The task is to find the pressure at which ZnS (P6_3mc) has a lattice parameter a of 3.7154 Å, to within 0.0050 Å. The lattice parameter a is calculated with LDA in SIESTA. The available settings are 0, 2, 4, 6 and 8 GPa, and no other values can be run.

Starting at 0 GPa, we obtain 3.7692 Å.

The value so far is too high. Since pressure usually shortens the lattice parameters, the next setting to try is 2 GPa, which gives 3.7417 Å.

A linear estimate based on the last two runs gives about 3.9 GPa. Running at the nearest setting, 4 GPa, yields 3.7161 Å.

Since this value lies within the tolerance, no further run is needed.